The question is which of 14 crystals that contain cobalt comes within 0.30 g/cm³ of a density of 12.51 g/cm³. Calculations with PBEsol in VASP check one candidate at a time.

Already known for each candidate is the mean atomic mass, listed here:

```
candidate,structure,mean atomic mass (u)
FeCoO2,P2/m,36.69
TiTa2Co9,R3m,78.35
Ta3Co3SiGe2,P-62m,99.22
Fe2CoPt,Cmmm,91.43
Co4NiSi10,I4/m,38.35
Na2CoGeO4,P-3m1,30.19
Ca2FeCoO6,Fm-3m,29.09
CoSiC,half-Heusler,33.01
FeCo7,P-6m2,58.55
Co8As3P,Pm,60.60
Co2NiAg,P4/mmm,71.11
FeCoPt2,Pmm2,126.23
Al2CoNi,P4/mmm,42.90
Al3CoNi2,P4/mmm,42.88
```

Among crystals that contain cobalt, earlier results show that a higher mean atomic mass mostly goes with a higher density. This guides the choice.

For FeCoO2, the first candidate, the calculation gives 6.77 g/cm³. Since the value is too low, we choose TiTa2Co9, whose mean atomic mass is higher at 78.35 u. Its result is 11.46 g/cm³. The last two results, joined by a straight line, call for a mean atomic mass near 87.68 u. Among the candidates left, Fe2CoPt at 91.43 u comes nearest and gives 12.40 g/cm³. This is the crystal sought. The search takes three runs in all.